Among 12 crystals of space group Pm, the search looks for one with a Debye temperature of 276.7 K (within 10.0 K). Each candidate is calculated separately with SevenNet-0 in SevenNet.

The following table shows the mean atomic mass of all candidates, known in advance.

```
candidate      mean atomic mass (u)
ZrTa2NiSi4                     78.0
La3In4BiO12                    63.8
NiPd2PtGe4                     94.6
CaMg7O2F12                     21.4
Ti2TaPd3SiGe2                  85.5
ZrHfTi2Si4                     59.7
Si3Ge8Sn6C3                    70.7
NiAg2Sn                        98.3
Al2Ga2SbP3                     51.0
Sc2GaSbTe5Se                   99.8
VNiSiGe                        52.6
In8As5P3                       86.6
```

Among crystals of space group Pm, earlier results suggest that the Debye temperature mostly falls as the mean atomic mass rises. The search uses this to choose the next candidate. The search begins with VNiSiGe, which gives 380.9 K. The last result is too high, so a crystal with a higher mean atomic mass is next: Si3Ge8Sn6C3, whose mean atomic mass is 70.7 u. It gives 223.8 K. A linear estimate from the last two results places the target near a mean atomic mass of 64.6 u. The closest remaining candidate is La3In4BiO12, at 63.8 u. It gives 345.9 K. The closest result in this search was 223.8 K, for Si3Ge8Sn6C3. According to the results and the rule used to choose candidates, the wanted crystal would need a mean atomic mass between 63.8 u and 70.7 u. Among the candidates not yet tried, none lies in that range, so the search closes without a match.